# Locating a target lattice parameter c for SnO2 (rutile) by scanning the pressure

We determine the pressure at which the lattice parameter c of SnO2 (rutile) reaches 3.151 Å within 0.002 Å, using rigid-ion Morse calculations in LAMMPS. Runs are available at 0, 4, 8 and 12 GPa and at no intermediate values.

Starting from 8 GPa, the result is 3.138 Å. The value so far is too low. Since pressure usually shortens the lattice parameters, the next run uses 0 GPa and gives 3.169 Å. The linear estimate from the last two runs is about 4.6 GPa. At 4 GPa, nearest to it, the result is 3.152 Å. The result agrees with the target of 3.151 Å within the tolerance, and the search is complete.

The table below collects every run reported here, ordered as carried out.

```
pressure (GPa)  c (Å)
8               3.138
0               3.169
4               3.152
```